At which biaxial strain in the (001) plane does the strain normal to the plane of LiGaSeS (I2_12_12_1) reach -1.720 %, within 0.200 %? To answer this, we ran HSE06 calculations in the unnamed code. The available runs cover -1.5, -0.75, +0.75 and +1.5 %, and nothing in between or beyond.

A first calculation at +0.75 % comes out at -0.890 %.

The value so far is too high. Since a crystal that is stretched in a plane usually gets thinner across it, the next setting to try is +1.5 %, which gives -1.818 %.

That counts as a match for the target, and the search ends here after two runs.